## Finding the biaxial strain in the (0001) plane at which MgZnO2 (R-3m) reached a chosen volume per atom

I wanted to know at which biaxial strain in the (0001) plane the volume per atom of MgZnO2 (R-3m) would come to 9.130 Å³, within 0.030 Å³. This was worked out with PBEsol calculations in VASP. We were able to run the calculations at -4.5, -3, -1.5 and 0 % and at no other settings.

The first setting tried was 0 %, and the result was 9.540 Å³. At this point the value was too high. From physics, stretching a crystal usually gives it more volume. Following this, -1.5 % was run next and gave 9.343 Å³. A linear estimate based on the last two runs gave about -3.1 %. The run at the nearest available setting, -3 %, gave 9.146 Å³. This met the target of 9.130 Å³ within the tolerance, so the search was complete.

Every calculation mentioned so far is shown in the table below, listed in the order in which it was run.

```
strain (%)  volume per atom (Å³)
0                          9.540
-1.5                       9.343
-3                         9.146
```